## Ga3TeS2 (single layer): strain along the line at right angles to a shortest lattice vector under uniaxial stress required for a specified electron affinity

For Ga3TeS2 (single layer), the strain along the line at right angles to a shortest lattice vector under uniaxial stress is varied until the electron affinity reaches 3.891 eV within 0.009 eV. All runs use PBE in SIESTA 5.4.2. Runs are available only at the following settings: 0, +0.75, +1.5 and +3 %.

The first run, at 0 %, gives 3.806 eV.

Only settings on one side of the first run remain, since that run sat at the end of the range and fell below the target. Running +1.5 % gives 3.892 eV. This is within the tolerance of the target, and the search ends after two runs.